Search for a target Young's modulus among crystals of space group P-3m1

We sought the crystal among 9 crystals of space group P-3m1 whose Young's modulus is 476 GPa, within 10 GPa. The Young's modulus was calculated for one candidate at a time with MACE-MPA-0 in MACE. Earlier calculations provide the volume per atom for every candidate. These values are given in the following table.

| candidate | volume per atom (Å³) |
|---|---|
| Rb3Cr2AgO8 | 18.71 |
| Sr3HfTi2O9 | 12.89 |
| Na3Bi2PS6 | 22.71 |
| ScGa3Cu4O8 | 11.96 |
| TaNb2Ru9 | 15.07 |
| TiNb2CN2 | 10.60 |
| Ba3CaRu2S9 | 24.36 |
| Hf2TaC2N | 11.68 |
| SrSi2Sn2 | 26.72 |

Among crystals of space group P-3m1, a larger volume per atom mostly goes with a lower Young's modulus, according to earlier results. We use this to guide the search. Sr3HfTi2O9 was calculated first and gave a Young's modulus of 252 GPa. With the result below the target, we turned to Hf2TaC2N, whose volume per atom of 11.68 Å³ is smaller. It yielded 481 GPa. It is therefore the crystal that was looked for. The search required two runs.